The task is to find the biaxial strain in the (001) plane at which the density of W2Si3Ge (Amm2) reaches 10.19 g/cm³, within 0.02 g/cm³. Calculations with PET-OMat-S in UPET answer it. The search is limited to -0.8, 0, +0.8 and +1.6 %. Runs cannot be made at any other setting.

A first calculation at 0 % gives 10.31 g/cm³. The value so far is too high. It is known that stretching a crystal usually lowers its density. The next setting is therefore +0.8 %. It gives 10.18 g/cm³. The result meets the target of 10.19 g/cm³ within the tolerance. The search stops after two runs. Interpolated between the runs, the value would be exactly 10.19 g/cm³ at about +0.738 %.